Finding the share of Sn replaced by Al that gives Sn2SeS (Pmn2_1) the wanted distance to the site's neighbours

Here's the question: at which share of Sn replaced by Al does the distance to the site's neighbours of Sn2SeS (Pmn2_1) reach 2.499 Å, to within 0.010 Å? We answer it with rVV10 calculations in the unnamed code. The runs available to us cover 0, 6.25, 12.5 and 25 %, and nothing in between.

At 0 %, the first calculation comes out at 2.825 Å.

Look at where we started: an end of the range, and the value was already too high. Only one direction is left, so we go to 12.5 %, which gives 2.502 Å.

Close enough to 2.499 Å, and the search ends after two runs.